## Locating the strain along [1-100] under uniaxial stress at which ZnCuO2 (P3m1) attains a required uniaxial stress

We sought the strain along [1-100] under uniaxial stress at which the uniaxial stress of ZnCuO2 (P3m1) reaches 1.96 GPa, within 0.20 GPa, using r2SCAN calculations in VASP. Runs are available at -2, -1, +1 and +2 % and at no other settings.

The first run, at +1 %, gives 0.96 GPa. The value obtained so far is too low. Since more stretching needs more tensile stress, the next run was made at +2 %, which gives 1.95 GPa. This meets the target within the tolerance, and the search is therefore complete.